# Matching a target volume per atom in GaIn2As2P (P3m1) by varying the strain along [0001] under uniaxial stress

For GaIn2As2P (P3m1), a volume per atom of 25.718 Å³ is wanted, within 0.020 Å³. The strain along [0001] under uniaxial stress that gives it is found from PBEsol calculations in VASP 6.6.1. No settings other than 0, +1, +2 and +3 % can be used for the runs.

First, 0 % is tried. It gives 25.448 Å³. The present value is too low. The side to search is set by a known relation: stretching a crystal usually gives it more volume. Accordingly +1 % is used. It yields 25.587 Å³. By a linear estimate, about +1.9 % is needed. This is rounded to +2 %. There, 25.731 Å³ is obtained. The tolerance is met, so no further runs are needed.

The runs are collected in the table below. They are given in the order in which they were carried out.

| strain (%) | volume per atom (Å³) |
|---|---|
| 0 | 25.448 |
| 1 | 25.587 |
| 2 | 25.731 |